## Setting the ionisation energy of GeSn (zinc blende) through the choice of thickness of a hydrogen-capped film with (110) faces

For GeSn (zinc blende), the thickness of a hydrogen-capped film with (110) faces giving an ionisation energy of 4.713 eV within 0.020 eV is located with PW91 calculations in VASP 6.6.1. All crystal structures were relaxed beforehand with PBE. Calculations are available only at 4.4, 6.6, 8.8 and 11 Å.

The first run, at 8.8 Å, gives 4.601 eV. The result is below the target. To find the direction, a second run is made at 4.4 Å, which gives 4.998 eV. Between 4.4 Å and 8.8 Å the result must pass the target, so we run at 6.6 Å in between, obtaining 4.726 eV. This is within tolerance of the target, and the search ends.